## Screening crystals of four elements by minimum direct gap

Among 13 crystals of four elements, I looked for one with a minimum direct gap of 2.09 eV, within 0.10 eV. I calculated the minimum direct gap with LAK in VASP 6.6.1, one candidate at a time. The table below lists the mean nearest-neighbour distance of each candidate, taken from earlier calculations.

| candidate | structure | mean nearest-neighbour distance (Å) |
|---|---|---|
| MgZnSeS | P3m1 | 2.4513 |
| AlInSbP | P3m1 | 2.5193 |
| ScAl2InO6 | P-3m1 | 1.9313 |
| CaHf2PbO6 | Pmm2 | 2.1128 |
| BaHfAl2O6 | P4/mmm | 2.0029 |
| Cs2Ga2SO3 | R-3m | 2.3159 |
| NaLaSn2O6 | P4/mmm | 2.1878 |
| ScInBN3 | P3m1 | 2.1176 |
| Ba2TaGaO6 | Fm-3m | 2.1928 |
| Cs2AgSbI6 | Fm-3m | 3.3043 |
| Sr2TiBr2N2 | I4/mmm | 2.4780 |
| AlInAsP | P3m1 | 2.5044 |
| BaZnNF | P4/nmm | 2.3905 |

For crystals of four elements, the earlier data suggest a pattern: the mean nearest-neighbour distance and the minimum direct gap mostly move in opposite directions. So when I needed a smaller minimum direct gap, I looked at candidates with a larger mean nearest-neighbour distance.

I started with BaHfAl2O6, whose minimum direct gap came out as 3.06 eV.

The result was above the target, so the next run was Ba2TaGaO6, with its larger mean nearest-neighbour distance of 2.1928 Å. It gave 4.55 eV.

Against the rule of thumb, Ba2TaGaO6 took the value further from the target. The mean nearest-neighbour distance evidently does not decide everything, but I continued the search. Since the result was too high, the next candidate needed a larger mean nearest-neighbour distance. I chose AlInSbP, with 2.5193 Å, and got 0.59 eV.

Following a straight line through the last two results leads to a mean nearest-neighbour distance of about 2.3956 Å. I ran BaZnNF, the nearest remaining candidate at 2.3905 Å, and obtained 2.10 eV.

Since this result is within the tolerance, I stopped here. This is the crystal the search was for.